The goal is the thickness of a film with (100) faces at which W2Mo (C2/m) has a mean nearest-neighbour distance of 2.7356 Å, to within 0.0003 Å. Runs use EAM in LAMMPS. Settings available for runs: 4.8, 9.5, 14.3 and 19.1 Å. Intermediate values are not covered.

At 9.5 Å, the calculation gives 2.7331 Å. The value is too low. With a single point the direction is unclear, so we try 14.3 Å, which gives 2.7358 Å. This meets the target of 2.7356 Å within tolerance, and the search ends after two runs in total.